Calculations with HSE06 in the unnamed code are used to find the biaxial strain in the (110) plane at which AlRu (CsCl type) has a strain normal to the plane of -0.596 %, to within 0.100 %. At settings other than -1.5, -0.75, +0.75 and +1.5 %, no runs could be done.

The search begins at -1.5 %, and the result there is 1.148 %.

Up to this point the value was too high. It is known that a crystal that is stretched in a plane usually gets thinner across it, so the search moved to -0.75 % and obtained 0.556 %.

A linear estimate based on the last two runs points to about +0.71 %. We therefore run at +0.75 %, the closest available setting, and obtain -0.540 %.

The difference from the target is within the tolerance, and the search was complete after three runs.